This entry seeks, among 10 crystals that contain titanium, one with a density of 4.813 g/cm³, within 0.200 g/cm³. The density is calculated for one candidate at a time with PBEsol in GPAW 26.7.0.

Below, the candidates appear with their mean atomic mass, which is known in advance.

| candidate | structure | mean atomic mass (u) |
|---|---|---|
| LaTi2RuO6 | Cm | 43 |
| LuScTi2O7 | C2/c | 39 |
| Y2HfTiO7 | Cm | 47 |
| TiCrCN | Pmmm | 31 |
| TiSi | zinc blende | 38 |
| Ti3V3Si2C4 | P3m1 | 33 |
| TiMoC | I-4m2 | 52 |
| TiTaNbN3 | C2/c | 61 |
| Ti3VSi8 | Pmm2 | 35 |
| Ti2TaC2 | P6_3/mmc | 60 |

Earlier results for crystals that contain titanium show that those with a higher mean atomic mass mostly have a higher density. This guides the choice among the candidates.

1. The first candidate is Y2HfTiO7, with a density of 5.103 g/cm³.
2. Too high a value calls for a lower mean atomic mass. The candidate LaTi2RuO6, with 43 u, is calculated next and gives 6.080 g/cm³.
3. The rule of thumb fails for LaTi2RuO6, whose result moved away from the target. The search continues with this in mind, as mean atomic mass is not all that matters. Since the result exceeds the target, Ti3VSi8 follows, its mean atomic mass being lower at 35 u. The result is 4.243 g/cm³.
4. Joining the two latest results by a straight line points to a mean atomic mass of roughly 37 u. TiSi, with 38 u, is nearest among those left and yields 2.696 g/cm³.
5. TiSi does not follow the rule of thumb: its result lies further from the target. The mean atomic mass is only part of the picture. Since the result falls short of the target, LuScTi2O7 follows, its mean atomic mass being higher at 39 u. The result is 4.768 g/cm³.

This crystal matches the target of 4.813 g/cm³ and is the one that was looked for. The search ends after five runs.